Lattice parameter a of AlNiCu (Imma) as a function of pressure

The aim is to establish the pressure for which the lattice parameter a of AlNiCu (Imma) lies within 0.0020 Å of 4.5672 Å. To this end, runs at several settings were made with r2SCAN in the unnamed code. It should be understood that results can be obtained solely at 0, 1.5, 3, 4.5 and 6 GPa.

The search begins at 0 GPa, where the value obtained is 4.5922 Å. The value obtained so far is too high. Since pressure usually shortens the lattice parameters, the next run is made at 1.5 GPa, which gives 4.5796 Å. According to a straight line through the last two points, the target lies at about 3.0 GPa. Of the available settings, 3 GPa is nearest. It yields 4.5677 Å. It agrees with the target of 4.5672 Å within the tolerance, which concludes the search.

For reference, every run is collected below in the order of execution.

```
pressure (GPa)   a (Å)
0               4.5922
1.5             4.5796
3               4.5677
```